**Locating a crystal with a specified elastic constant C13 among crystals of space group P3m1 that contain carbon**

The aim is to find, among 9 crystals of space group P3m1 that contain carbon, one with an elastic constant C13 of 9.07 GPa within 2.00 GPa. Candidates are calculated one by one using PET-MAD-S 1.6 in UPET. Each candidate's formation energy has already been calculated. The values are summarised in the table below.

| candidate | formation energy (eV/atom) |
|---|---|
| TaMo2CN2 | −0.5886 |
| HfTi2CN2 | −1.6950 |
| HfTiCN | −1.3619 |
| TaSi4C5 | −0.2057 |
| MoSi3C4 | −0.0525 |
| Hf2VCN2 | −1.4836 |
| ZrV5CN5 | −1.1292 |
| Nb3Al2WC2 | −0.4707 |
| TaSbC2 | 0.5191 |

The search draws on a trend seen in earlier results for crystals of space group P3m1 that contain carbon, where a higher formation energy mostly comes with a lower elastic constant C13. For the first candidate, TaSi4C5, the result is 84.26 GPa. As the value exceeds the target, a crystal with a higher formation energy is chosen next. This is TaSbC2, at 0.5191 eV/atom, and the result is 7.67 GPa. The value is close enough to 9.07 GPa, so this is the crystal required.